The question is which of 10 crystals that contain osmium has an elastic constant C13 equal to 186.82 GPa to within 4.00 GPa. Candidates are calculated one after another with PBEsol, using VASP 6.6.1. Table: formation energy of each candidate, taken from earlier calculations.

| candidate | structure | formation energy (eV/atom) |
|---|---|---|
| OsB2 | P6_3/mmc | -0.23 |
| NiPt2Os | P4/mmm | 0.16 |
| ZrOs | CsCl type | -0.55 |
| OsO2 | rutile | -0.97 |
| TiOs | CsCl type | -0.72 |
| LiOsO3 | R3c | -1.41 |
| LaOs2Si2 | I4/mmm | -0.71 |
| ZrOs2 | P6_3/mmc | -0.39 |
| ScOs2 | P6_3/mmc | -0.37 |
| LuOs2Si2 | I4/mmm | -0.70 |

For crystals that contain osmium, earlier results indicate that formation energy and elastic constant C13 mostly rise together: a higher formation energy goes with a higher elastic constant C13. This relation is used to select candidates.

Run 1, NiPt2Os: 235.58 GPa. Above target. Selecting a lower formation energy: OsB2, formation energy -0.23 eV/atom, result 248.58 GPa. The value for OsB2 deviates from the trend expected from its formation energy. Factors other than formation energy evidently contribute. The search goes on. To lower the result, TiOs is chosen, whose formation energy is lower (-0.72 eV/atom). Its value is 184.78 GPa. The value lies within the tolerance around the target of 186.82 GPa, so this crystal is the one sought.